Which of 11 crystals of space group P4/nmm that contain germanium has a maximum atomic spin moment of 6.92 μB, within 0.20 μB? The candidates are calculated one by one with PBE+U in VASP. The volume per atom of each candidate is known from earlier calculations and is listed below.

```
candidate  volume per atom (Å³)
Na2VGeO5                  13.05
EuCdAu2Ge                 23.58
EuPdRhGe2                 19.42
CrAg2GeO5                 13.57
Na2MnGeO5                 12.81
Mg2CrGeO5                 11.85
CdCo2GeO5                 12.34
GdNiIrGe2                 17.64
Ni3GeO5                   11.19
Li2MnGeO5                 10.76
CdNi2GeO5                 12.10
```

The choice is guided by earlier results for crystals of space group P4/nmm that contain germanium, in which those with a larger volume per atom mostly also have a larger maximum atomic spin moment.

A first calculation for Na2MnGeO5 yields 3.00 μB.

Since the value is too low, a candidate with a larger volume per atom follows, namely EuPdRhGe2 with 19.42 Å³. The calculation gives 6.71 μB.

This is too low, so a crystal with a larger volume per atom is taken next: EuCdAu2Ge, whose volume per atom is 23.58 Å³. It gives 6.75 μB.

Having reached the target after three runs, the search ends with this crystal.